## Progress on finding the biaxial strain in the (0001) plane that gives Al2SbAs (R3m) the wanted mean nearest-neighbour distance

For Al2SbAs (R3m) we set out to find the biaxial strain in the (0001) plane at which its mean nearest-neighbour distance reaches 2.5322 Å, within 0.0010 Å, by calculation with PBE+D3 in CP2K 2026.2. Only the settings -1.5, -0.75, 0, +0.75 and +1.5 % were available for runs, and no values between them have been computed.

We began at +1.5 % and obtained 2.5455 Å.

Since stretching a crystal usually moves its atoms apart, and the value found so far was too high, the search shifted to +0.75 %, where the result was 2.5385 Å.

Drawing a straight line through the two most recent results puts the target near +0.08 %. We therefore chose 0 %, which is as close as the settings allow, and found 2.5315 Å.

Since this is within the tolerance, the search was complete.

The following table gathers the runs covered so far and keeps them in the order in which they were done.

| strain (%) | mean nearest-neighbour distance (Å) |
|---|---|
| 1.5 | 2.5455 |
| 0.75 | 2.5385 |
| 0 | 2.5315 |